We determine the pressure at which Al2Ga2P3N (R3m) has a mean nearest-neighbour distance of 2.187 Å. The tolerance is 0.002 Å. Calculations use PBEsol as implemented in VASP 6.6.1. Calculations are available only at 0, 1.5, 3 and 6 GPa.

Our first run uses 0 GPa and returns 2.207 Å.

The result to date is too high. The next step follows from the fact that pressure usually brings the atoms closer together. Setting 1.5 GPa gives 2.197 Å.

We draw a straight line through the last two results. It reaches the target at about 3.0 GPa. At 3 GPa, the nearest option, we obtain 2.188 Å.

The target, 2.187 Å, is thus met within the tolerance. In total the search took three runs.